## Locating the share of Sn replaced by Si at which Ca3SnO (Pm-3m) reaches a set mean nearest-neighbour distance

At which share of Sn replaced by Si does the mean nearest-neighbour distance of Ca3SnO (Pm-3m) reach 2.578 Å, within 0.003 Å? We answer this with r2SCAN calculations in VASP. Runs are possible only at 0, 25, 50, 75 and 100 %, so the answer is limited to these settings.

The search begins at 100 %, which gives 2.549 Å.
Run one was made at the edge of the available settings. Its value was too low, which leaves settings on one side only. Setting 50 % comes next and gives 2.578 Å.
This is within the tolerance, so the search stops here.